Using PBEsol in VASP, we look for the pressure that brings the mean nearest-neighbour distance of Si4SnC5 (I-4) to 1.8969 Å, with a tolerance of 0.0020 Å. The available settings are limited to 0, 3, 6 and 12 GPa.

We start at 12 GPa and get 1.8809 Å. Our current value is too low, and pressure usually brings the atoms closer together. The search therefore moves to 3 GPa, which gives 1.9046 Å. From a straight line through the previous two runs, the estimate is about 5.9 GPa. The next run is at 6 GPa, as near to it as we can get, giving 1.8963 Å. The result falls within the tolerance, so the search is finished after three runs.

The table below lists all the runs described above, in the order in which they were made.

```
pressure (GPa)  mean nearest-neighbour distance (Å)
12                                           1.8809
3                                            1.9046
6                                            1.8963
```